In this part I wanted to find out which of 11 crystals of space group P-4m2 has a maximum zone-centre phonon frequency without LO shift of 451.6 cm⁻¹, within 20.0 cm⁻¹. I calculated the maximum zone-centre phonon frequency without LO shift for one candidate at a time with GFN1-xTB in tblite 0.8.0.

The table below lists the bulk modulus of each candidate, taken from earlier calculations.

\begin{tabular}{lr}
\hline
candidate & bulk modulus (GPa) \\
\hline
Al6AsP5 & 69 \\
SiGe3 & 73 \\
GeSnC14 & 370 \\
GaInP2 & 72 \\
Si3Sn & 80 \\
B2AsP & 157 \\
Be4Te3Se & 86 \\
Al3AsP2 & 69 \\
HfTi3S8 & 90 \\
In3AsP2 & 63 \\
Al4AsP3 & 70 \\
\hline
\end{tabular}

For crystals of space group P-4m2, earlier results suggest that the maximum zone-centre phonon frequency without LO shift is mostly higher when the bulk modulus is higher. I used this rule to pick candidates.

My first calculation was for Al6AsP5, with a result of 425.8 cm⁻¹.

This was too low, so I chose a crystal with a higher bulk modulus next: Si3Sn, whose bulk modulus is 80 GPa. It gave 454.8 cm⁻¹.

That meets the target of 451.6 cm⁻¹ within the tolerance, so this is the crystal I wanted, found after two runs.